### Effect of pressure on the lattice parameter b of AlGaSe3 (C2/m)

This section determines the pressure at which AlGaSe3 (C2/m) has a lattice parameter b of 3.8021 Å, within 0.0010 Å, using PET-MAD-S 1.6 in UPET. Only the following settings are available for the runs: 0, 0.5, 1 and 2 GPa.

A first run at 0 GPa results in 3.8103 Å. It is known that pressure usually shortens the lattice parameters. As the current value is too high, the next setting is 0.5 GPa, and it gives 3.8027 Å. With this, the search is complete after two runs.